# Matching a required transverse speed of sound within a set of crystals that contain oxygen

Search over 17 crystals that contain oxygen for a transverse speed of sound of 2.968 km/s, to within 0.100 km/s. Calculations: SevenNet-l3i5 in SevenNet, one crystal at a time.

The candidates and their volumes per atom, known from earlier runs:

| candidate | structure | volume per atom (Å³) |
|---|---|---|
| Lu3Al4InO12 | R3 | 10.39 |
| ScGa3O6 | R3 | 10.54 |
| AlCoO3 | cubic perovskite | 9.52 |
| Ba3Zr2HfO9 | P-3m1 | 15.22 |
| Ca3ZnO4 | P4/mmm | 13.20 |
| HgSiSnO | R3m | 23.87 |
| HfSiGe2N4O2 | P1 | 15.12 |
| YAl2GaO6 | R3 | 10.38 |
| Hf2In2O7 | C2/m | 15.59 |
| ScAlGaInO6 | R3 | 10.91 |
| Li4AlGa3O8 | P1 | 11.04 |
| VAl3O6 | R-3 | 9.25 |
| ZnIn2GeO6 | R-3 | 11.64 |
| Li2NbVO6 | P4/m | 10.89 |
| Mg2ZnSnO4 | Cmmm | 11.73 |
| NaCuO2 | C2/m | 12.08 |
| Mg2AlGa3O8 | R-3m | 10.53 |

For crystals that contain oxygen, a larger volume per atom has mostly gone with a lower transverse speed of sound in earlier results. This guides the choice here. The first crystal calculated is Li4AlGa3O8, giving 3.567 km/s. Result above target. Next candidate Ca3ZnO4, whose volume per atom of 13.20 Å³ is larger. It gives 4.154 km/s. Against the rule of thumb, Ca3ZnO4 ends up further from the target. Evidently the volume per atom alone does not decide it. Continuing the search. Since the last result is too high, tried Hf2In2O7 (a larger volume per atom, 15.59 Å³) and got 2.061 km/s. From a linear estimate the target should lie at a volume per atom of about 14.55 Å³. The nearest candidate still untried is HfSiGe2N4O2, at 15.12 Å³, which gives 2.958 km/s. This crystal meets the target of 2.968 km/s. Search ended after four runs.